We want to find the biaxial strain in the (001) plane at which the band gap of TaNbO5 (Pm) comes to 1.535 eV, to within 0.020 eV, using PBE calculations in CP2K. Before these calculations, the structures had already been relaxed with PBEsol. The calculations can be done at 0, +1, +2 and +3 % and at no other settings.

A first run at 0 % yields 1.719 eV. The first run already used the setting at the end of the range, and its value came out too high. Only settings on one side remain, so the next run used +1 %, which gave 1.526 eV. That result falls inside the tolerance, and the search ends after two runs.